## Screening crystals that contain tellurium by band gap

I searched 8 crystals that contain tellurium for a band gap of 0.88 eV, with a tolerance of 0.06 eV, calculating one candidate at a time with HSE06+D3(BJ) in the unnamed plane-wave code. Before these calculations, the geometries had already been relaxed with r2SCAN+D3(BJ). The table below gives the known mean atomic mass of each candidate.

```
candidate	mean atomic mass (u)
Bi8Te9 (R-3m)	166
Ta5Te2 (I4/mmm)	166
Te6H2C7 (P-1)	57
Te3H8C16 (P2_12_12_1)	22
TeH5C9ClO (P-1)	17
Te2H3C4NO (P-1)	31
Zr2TiTe6 (C2/m)	111
In2Bi2Sb2Te9 (C2/m)	136
```

In earlier results for crystals that contain tellurium, the ones with a higher mean atomic mass mostly had a smaller band gap, which is what I used here. For Zr2TiTe6, my first candidate, the band gap is 0.00 eV. To bring the value up, Te6H2C7 is chosen for its lower mean atomic mass (57 u). Result: 0.86 eV. That matches 0.88 eV, so this is the crystal I was after, found in two runs.